Using Quantum ESPRESSO 7.5 with PBEsol, we locate the strain along [1-100] under uniaxial stress at which MgZnO2 (P-6m2) reaches a phonon-limited electron mobility at 300 K across the stress of 209 cm²/(V s) to within 1 cm²/(V s). Mobilities combine HSE06 bands (VASP) with GGA electron–phonon couplings (Quantum ESPRESSO). The available settings are limited to -2, -1, 0, +1 and +2 %.

Our starting point is +1 %, with a result of 223 cm²/(V s). The result lies above the target, so we probe 0 % to see which way the value moves. This run gives 213 cm²/(V s). The value moves toward the target but does not reach it. We go further, to -1 %, and obtain 209 cm²/(V s). This lies within the tolerance of the target, and the search ends here.